**Selecting one of the crystals that contain selenium by its band gap**

The search looks among 10 crystals that contain selenium for one with a band gap of 1.1 eV, to within 0.1 eV. Candidates are calculated one after the other with r2SCAN+D3(BJ) in GPAW. The calculations start from structures that had already been relaxed with PBE+D3(BJ).

The candidates and their known mean atomic mass are as follows:

| candidate | mean atomic mass (u) |
|---|---|
| Ga8Te3Se3S2 (Pm) | 77.6 |
| GaIn3Se4 (Pm) | 91.3 |
| In2SeS (P2_1/m) | 85.2 |
| GeSn2Se6 (C2/m) | 87.1 |
| SiSeS (Pbcm) | 46.4 |
| InSe (P-6m2) | 96.9 |
| Ga2In4Se3S3 (Cm) | 77.7 |
| SnSeS (P2/m) | 76.6 |
| InBiTeSe2 (R3m) | 121.9 |
| Mg3H4Se5 (P-3m1) | 39.3 |

In earlier results for crystals that contain selenium, mean atomic mass and band gap have mostly moved in opposite directions, a higher mean atomic mass going with a smaller band gap. This helps decide which candidate to try.

The first candidate is SiSeS, with a band gap of 2.3 eV. Too high, so Ga2In4Se3S3 is tried next, with a higher mean atomic mass of 77.7 u. Its result is 1.5 eV. By a linear estimate from the last two results, the target lies near a mean atomic mass of 93.4 u. The closest remaining candidate is GaIn3Se4 (91.3 u), which gives 0.7 eV. On a straight line through the two latest results, the target corresponds to a mean atomic mass near 84.5 u. Next is In2SeS, the closest of those left at 85.2 u. It gives 1.0 eV. That matches the target of 1.1 eV, and the search stops with this crystal.